The aim was to identify, among 15 films that contain scandium, a crystal whose density of states near the Fermi level equals 0.96 states/eV per atom to within 0.04 states/eV per atom. Calculations at the PBE level were run with GPAW for one candidate at a time. The mean nearest-neighbour distance of each candidate is known from earlier calculations and is listed below.

| candidate | crystal structure | film | mean nearest-neighbour distance (Å) |
|---|---|---|---|
| Sc2Hf3Cd3(0001) | – | 10 Å, Cd at the surface | 3.0040 |
| ScTiRu2(110) | – | 9 Å, Ti at the surface | 2.6107 |
| ScTaGe4(110) | F222 | 6.7 Å | 2.5941 |
| Sc2Nb3C5(001) | – | 11 Å, Sc at the surface | 2.1757 |
| Sc2Te2Se(11-20) | P-6m2 | 6.5 Å | 2.7129 |
| ScAl2P3(11-20) | P-6m2 | 7.3 Å | 2.4313 |
| ScHfRu2(110) | P4/mmm | 9.1 Å | 2.7175 |
| ScHf3(10-10) | P6_3/mmc | 11.1 Å | 3.0868 |
| ScVSi4(110) | F222 | 8.4 Å | 2.5047 |
| ScVGe4(110) | F222 | 4.4 Å | 2.6054 |
| ScTiP2(001) | – | 11 Å, Ti at the surface | 2.4980 |
| ScZnAlPd(110) | F-43m | 11.3 Å | 2.6784 |
| Sc2Pb(10-10) | – | 9 Å, Sc at the surface | 3.0063 |
| ScP(001) | – | 11 Å, Sc at the surface | 2.6169 |
| ScAg2(001) | – | 14 Å, Ag at the surface | 2.9325 |

Among films that contain scandium, a larger mean nearest-neighbour distance has mostly been found together with a higher density of states near the Fermi level in earlier results. The choice of the next candidate is guided by this.

A first calculation for ScTaGe4(110) gave 0.45 states/eV per atom. A result below the target was obtained, so ScAg2(001) was selected, having a larger mean nearest-neighbour distance of 2.9325 Å. The calculation gave 0.72 states/eV per atom. Since the last result was too low, a candidate with a larger mean nearest-neighbour distance was taken. For Sc2Pb(10-10) (3.0063 Å), 1.64 states/eV per atom was obtained. A linear estimate from the last two results placed the target at a mean nearest-neighbour distance of about 2.9518 Å. The nearest candidate left was Sc2Hf3Cd3(0001) (3.0040 Å), which gave 0.98 states/eV per atom. This crystal is therefore the one that was sought, and the search is ended.